**A search over biaxial strain in the (001) plane for a chosen density of MnCoPt2B2 (Cm)**

The aim was to find the biaxial strain in the (001) plane at which the density of MnCoPt2B2 (Cm) reached 13.589 g/cm³, within 0.020 g/cm³. This was done with PBEsol calculations in VASP. Only the settings 0, +1.2, +2.4 and +3.6 % were available for the runs.

Starting at 0 %, the first result was 13.679 g/cm³. The result up to this point had been too high. As stretching a crystal usually lowers its density, +2.4 % lay on the side that should correct this, and it gave 13.468 g/cm³. A linear estimate from the last two runs put the target at about +1.0 %, so the next run was made at the nearest available setting, +1.2 %. It gave 13.588 g/cm³. Since this fell within the tolerance, the search stopped after three runs.

The table below collects every run from this section, in the order in which they were performed.

| strain (%) | density (g/cm³) |
|---|---|
| 0 | 13.679 |
| 2.4 | 13.468 |
| 1.2 | 13.588 |